The task is to pick, from 9 crystals of space group I-4, one with a minimum direct gap of 1.044 eV, allowing 0.070 eV either way. The minimum direct gap of each candidate is calculated with PBEsol in the unnamed plane-wave code, one at a time.

For each candidate, the formation energy is known from previous calculations. These values are collected here.

```
candidate  formation energy (eV/atom)
GaCu2BSe4                       −0.28
InCu2BSe4                       −0.24
ScAl2InN4                       −1.11
LuYV2O8                         −3.04
In2CdTe4                        −0.32
AlCu2BSe4                       −0.35
GaAg2BS4                        −0.42
NbInS4                          −0.60
ZnCdGe2P4                       −0.15
```

For crystals of space group I-4, earlier results show that the formation energy and the minimum direct gap mostly move in opposite directions, so that a higher formation energy goes with a smaller minimum direct gap. We used this trend to pick the next candidate.

The first candidate is AlCu2BSe4, and its minimum direct gap comes out as 1.379 eV. We need to bring the value down, so the next crystal should have a higher formation energy. We pick ZnCdGe2P4 (−0.15 eV/atom) and get 1.017 eV. This is the crystal we were looking for, so the search ends here after two runs.